Target maximum zone-centre phonon frequency without LO shift within crystals of space group Immm that contain nitrogen

Goal: find which of 9 crystals of space group Immm that contain nitrogen has a maximum zone-centre phonon frequency without LO shift of 512.6 cm⁻¹, within 7.0 cm⁻¹. We calculate the maximum zone-centre phonon frequency without LO shift one candidate at a time with SevenNet-0+D3(BJ) in SevenNet 0.13.0. Each candidate's mean nearest-neighbour distance is known from previous calculations and listed below.

\begin{tabular}{lr}
\hline
candidate & mean nearest-neighbour distance (Å) \\
\hline
Al2InN3 & 2.0313 \\
YSc6N7 & 2.2289 \\
Sc2InN3 & 2.2443 \\
Sc4InN5 & 2.2289 \\
Sc6AlN7 & 2.1746 \\
Lu2InN3 & 2.3415 \\
Ga2InN3 & 2.1295 \\
Sc6GaN7 & 2.1960 \\
Y2InN3 & 2.3978 \\
\hline
\end{tabular}

Earlier work on crystals of space group Immm that contain nitrogen suggests a rule of thumb: where the mean nearest-neighbour distance is larger, the maximum zone-centre phonon frequency without LO shift is mostly lower. We follow it here. Run 1 is Sc6AlN7, and the maximum zone-centre phonon frequency without LO shift comes out as 711.4 cm⁻¹. Too high, so we chose Y2InN3, with a larger mean nearest-neighbour distance of 2.3978 Å. It gives 474.3 cm⁻¹. A straight line through the last two results puts the target at a mean nearest-neighbour distance of about 2.3617 Å. Of those left, Lu2InN3 (2.3415 Å) is closest, and it gives 512.7 cm⁻¹. Good enough. Lu2InN3 comes out at 512.7 cm⁻¹, so we stop here after three runs.